This section identifies which of 13 crystals of space group C2/m has a Young's modulus of 374 GPa, within 10 GPa. The Young's modulus is calculated for one candidate at a time with PET-OMAD-S in UPET 0.3.1.

The formation energy of every candidate is known from earlier calculations and is given in the following table.

```
candidate,formation energy (eV/atom)
AlGa2Cu3S6,-0.4997
Hf3Ti2NbN6,-1.8087
Ti6C5N,-1.1330
Hf4ZnGa6Ag,-0.3902
Sc4InN5,-1.6258
YSc3In2N6,-1.2367
Al6In,0.0762
Ca6AlAu,-0.1906
GeSnSeS3,-0.3200
TaNbGa6,-0.2905
BaSrPd4Sb4,-0.7860
ZrHf2CN2,-1.6967
NbW2Si4Ge2,-0.3618
```

In earlier work on crystals of space group C2/m, crystals with a higher formation energy were mostly found to have a lower Young's modulus. The search uses this tendency to select candidates.

NbW2Si4Ge2 is taken first and gives 337 GPa. This is too low, so a crystal with a lower formation energy is taken next: Hf4ZnGa6Ag, whose formation energy is -0.3902 eV/atom. It gives 178 GPa. The result for Hf4ZnGa6Ag moved away from the target, contrary to the rule of thumb, so the formation energy does not determine the outcome alone. The search continues. As the result falls short of the target, the next candidate has a lower formation energy. This is YSc3In2N6, at -1.2367 eV/atom, which gives 288 GPa. A result below the target calls for a crystal with a lower formation energy. The next candidate, Sc4InN5 (-1.6258 eV/atom), gives 320 GPa. Since the result is too low, Hf3Ti2NbN6 is chosen next for its lower formation energy (-1.8087 eV/atom). Its calculation yields 377 GPa. This crystal thus meets the target of 374 GPa within the tolerance and ends the search after five runs.